I looked for the biaxial strain in the (001) plane that brings the maximum zone-centre phonon frequency without LO shift of VCrNi8 (P4/m) to 290.38 cm⁻¹, within 1.00 cm⁻¹, using PBEsol in the unnamed code and trying one setting after another. Runs are possible only at -2.4, -1.2, 0, +1.2 and +2.4 %, so that is the set of settings to choose from.

My starting point was 0 %, and the result there was 285.19 cm⁻¹. It was too low, and without a second point I had no idea which way to go, so I ran -1.2 % as well, giving 290.15 cm⁻¹. Since this lies within the tolerance, the search was complete after two runs.